Using MACE-MPA-0 in MACE, we calculate the elastic constant C44 of 13 crystals of space group F-43m one at a time until we find one at 31.01 GPa, within 4.00 GPa. For each candidate, the volume per atom is known from previous calculations, as listed below.

| candidate | volume per atom (Å³) |
|---|---|
| MgZnAl4O8 | 9.7 |
| InCo4AuSe8 | 20.1 |
| KBaNbSnO6 | 14.0 |
| CaLiPb2 | 29.0 |
| TiAlNi4 | 12.3 |
| TiNbNi4 | 12.9 |
| MnAgPtPb | 18.6 |
| MnGaAgPt | 15.7 |
| NbCo4W | 12.4 |
| LiLu4AlTe8 | 33.1 |
| Hf5GeN8 | 12.7 |
| CaMg4Sc | 26.0 |
| TaAlNiAg | 15.2 |

A useful guide comes from earlier results for crystals of space group F-43m: where the volume per atom is larger, the elastic constant C44 is mostly lower.

We started with Hf5GeN8, which gives 111.03 GPa. That is too high, so the next candidate should have a larger volume per atom. We chose CaMg4Sc, whose volume per atom is 26.0 Å³, and it gives 26.58 GPa. The target lies higher, so we went to a crystal with a smaller volume per atom: InCo4AuSe8, at 20.1 Å³, which gives 33.45 GPa. This crystal is the one we were looking for, so the search stops here.